### Target effective hole mass of SnSiO4 (P-42_1m): scan over biaxial strain in the (001) plane

The aim was to find the biaxial strain in the (001) plane at which the effective hole mass of SnSiO4 (P-42_1m) reached 1.577 mₑ, within 0.005 mₑ. This was answered with PBE calculations in VASP 6.6.1. No runs were possible between or beyond the listed settings, which were -0.75, 0, +0.75 and +1.5 %.

A first run at +1.5 % gave 1.646 mₑ.

With the first run already at the end of the available settings and its result too high, only one side was left to search. The run at +0.75 % followed and gave 1.592 mₑ.

This moved toward the target without reaching it, so the search went further, to 0 %, which gave 1.578 mₑ.

With 1.578 mₑ at 0 %, the target was reached. In all, three runs were made.